Tuning the volume per atom of Pb2SeS (Pmm2) through the biaxial strain in the (001) plane

Which biaxial strain in the (001) plane brings the volume per atom of Pb2SeS (Pmm2) to 26.092 Å³, give or take 0.070 Å³? Runs with PBEsol in VASP settle it. The available runs cover -4.5, -3, -1.5 and 0 % and nothing in between.

The first run, at −4.5 %, gives 25.627 Å³. The value so far is too low. Since stretching a crystal usually gives it more volume, the next setting to try is −3 %, which gives 26.108 Å³. With the target reached within the tolerance, no further runs are needed. In total the search took two runs.